This workflow searches for the share of Si replaced by Al that brings the lattice parameter a of Si2GeC (P-4m2) to 3.439 Å (tolerance 0.002 Å). Each run is an LDA calculation in CP2K. Runs are possible at 0, 6.25, 12.5 and 25 % and at no other setting.

Starting at 0 % gives a value of 3.444 Å.

The first run used a setting at the end of the available range, and its result was too high. Only settings on one side therefore remain, and the next to try is 12.5 %, which gives 3.414 Å.

The target lies between the results at 0 % and 12.5 %, so the next run is at 6.25 %, between the two. It gives 3.432 Å.

The search ends without a match. Settings 0 % and 6.25 % are adjacent and bracket 3.439 Å, yet both results fall outside the tolerance. Of the two, 0 % comes closest with 3.444 Å, and linear interpolation places the target at roughly 2.6 %.